The task is to find the pressure at which LuIn2Bi2As (P-6m2) has a lattice parameter c of 10.77 Å, within 0.01 Å. The calculations are carried out with LDA in VASP. Calculations can only be run at the following settings: 0, 0.5, 1 and 1.5 GPa.

The first run, at 0 GPa, gives 10.95 Å.

The value so far is too high. Since pressure usually shortens the lattice parameters, the next setting should be 1 GPa, which gives 10.77 Å. That is within the tolerance, so the search finishes after two runs.